We look for the biaxial strain in the (100) plane at which Si2GeN4 (Pm) has an effective hole mass of 1.129 mₑ, within 0.010 mₑ, and run PBEsol calculations in CP2K to find it. We take the structures from an earlier relaxation with PBE. The workflow accepts only -0.75, 0, +0.75 and +1.5 % as settings, so the answer has to come from this list.

Starting at 0 %, we obtain 1.107 mₑ.

The value is too low. With only one run we cannot tell the direction, so a second run at +1.5 % follows and gives 1.072 mₑ.

A straight line through the last two runs reaches the target at about -0.94 %. The nearest available setting is -0.75 %, which gives 1.162 mₑ.

Our runs at -0.75 % and 0 % enclose 1.129 mₑ, but both miss it by more than the tolerance, and no setting lies between them. We therefore report 0 % as the closest, with 1.107 mₑ. A linear estimate places 1.129 mₑ at about -0.30 %.